To identify the biaxial strain in the (111) plane giving a band gap of 0.30 eV (tolerance 0.04 eV) for SrSnO3 (cubic perovskite), we performed BLYP+D3(BJ) calculations in SIESTA at several settings. Runs are available at -1.5, 0, +1.5 and +3 % and at no other settings.

The first run, at +3 %, gives 0.00 eV.

An undershoot at the very first run, which used the outermost setting, leaves a single direction open. Moving one step in that direction, to +1.5 %, gives 0.28 eV.

This lies within the tolerance, and the search ends here.